Search for the pressure that brings the density of W (bcc) to 18.181 g/cm³, within 0.050 g/cm³. The values are calculated with GFN1-xTB in tblite. Runs can be made only at 0, 5, 10 and 20 GPa. Settings in between cannot be run.

First run: 0 GPa, giving 17.864 g/cm³.

Because pressure raises the density and the current value is too low, the next setting to try is 5 GPa. This yields 18.166 g/cm³.

The tolerance is met. The search stops here.